The mean nearest-neighbour distance of TiO (P-62m) is to be brought to 2.0080 Å, with a tolerance of 0.0010 Å, by varying the biaxial strain in the (0001) plane. All values are obtained from PET-OMat-S calculations in UPET. It is assumed that runs are possible at -1.5, -0.75, 0, +0.75 and +1.5 % and at no other settings.

A first run is made at 0 %, and a value of 2.0227 Å is obtained.

The next setting is fixed by the observation that stretching a crystal usually moves its atoms apart. As the present value is too high, the run is made at −0.75 %. It gives 2.0156 Å.

From a linear estimate based on the last two results, the target should be reached near −1.55 %. The run is therefore made at −1.5 %, the closest setting available, and 2.0085 Å is obtained.

The required value, 2.0080 Å, is reproduced within the tolerance, and the search is concluded.